Find which of 10 crystals of three elements has a minimum direct gap within 0.1 eV of 1.0 eV. Each candidate is calculated in turn, using r2SCAN+D3(BJ) in GPAW. For reference, earlier calculations provide the formation energy of every candidate:

| candidate | structure | formation energy (eV/atom) |
|---|---|---|
| Ge3Se2S4 | P-1 | −0.31 |
| In2TeSe | P-6m2 | −0.54 |
| SiSbTe3 | R-3 | −0.13 |
| Al4Se3S | Cm | −0.87 |
| In2SeS | R3m | −0.71 |
| WMo3S8 | Pmm2 | −1.06 |
| ZnHgSe2 | R3m | −0.52 |
| Ga8Se7S | Pm | −0.70 |
| PtSnS4 | P3m1 | −0.55 |
| In3Se2S | Cm | −0.70 |

In earlier results for crystals of three elements, the formation energy and minimum direct gap mostly move in opposite directions, a higher formation energy going with a smaller minimum direct gap. This shapes the choice.

The calculation for WMo3S8, taken first, gives 1.6 eV. Too high, so In2SeS is tried next, with its higher formation energy of −0.71 eV/atom. Result: 1.0 eV. The result agrees with the target of 1.0 eV within the tolerance, so this is the crystal sought.